# Screening crystals of space group P6_3mc that contain germanium by density of states near the Fermi level

I searched 11 crystals of space group P6_3mc that contain germanium for a density of states near the Fermi level of 0.491 states/eV per atom, allowing 0.010 states/eV per atom either way, calculating one candidate at a time with PBEsol in the unnamed code.

I already had the mean atomic mass of each candidate. The list follows.

| candidate | mean atomic mass (u) |
|---|---|
| HfNiGe | 103.3 |
| ScCdGe | 76.7 |
| NbNiGe | 74.7 |
| CuGeSN | 45.6 |
| LuCdGe | 120.0 |
| LiYGe | 56.2 |
| LiGaGe | 49.8 |
| ZrNiGe | 74.2 |
| GeSn2C | 80.5 |
| LiScGe | 41.5 |
| LuPdGe | 118.0 |

Earlier results show that, among crystals of space group P6_3mc that contain germanium, a higher mean atomic mass mostly goes with a higher density of states near the Fermi level. This guided which candidate I tried next.

1. First I calculated GeSn2C and got 0.223 states/eV per atom.
2. Since the result was too low, the next candidate needed a higher mean atomic mass. I chose LuPdGe, with 118.0 u, and got 0.527 states/eV per atom.
3. The result was above the target, so the next run was HfNiGe, with its lower mean atomic mass of 103.3 u. It gave 0.248 states/eV per atom.

The search ended with no crystal found. From the rule I followed and the values collected so far, I expected the mean atomic mass of the wanted crystal to fall between 103.3 u and 118.0 u. No candidate left untried has a mean atomic mass in that interval. Of the crystals I did compute, LuPdGe came closest, with 0.527 states/eV per atom.